**Determination of the strain along [100] under uniaxial stress that yields a prescribed volume per atom in BaMoO4 (I4_1/a)**

A sequence of runs with r2SCAN in VASP 6.6.1 is carried out to identify the strain along [100] under uniaxial stress at which the volume per atom of BaMoO4 (I4_1/a) equals 16.78 Å³ within 0.01 Å³. The settings considered here are restricted to -3, -1.5, 0, +1.5 and +3 %.

Starting at 0 %, the calculation gives 16.75 Å³. It is known that stretching a crystal usually gives it more volume. With the current value too low, the calculation was therefore repeated at +1.5 %, which yielded 16.80 Å³. None of the available settings reproduces 16.78 Å³ within the tolerance. It lies between the values for the adjacent settings 0 % and +1.5 %, of which +1.5 % is the closer, with 16.80 Å³. A straight line through both results reaches the target at approximately +0.9 %.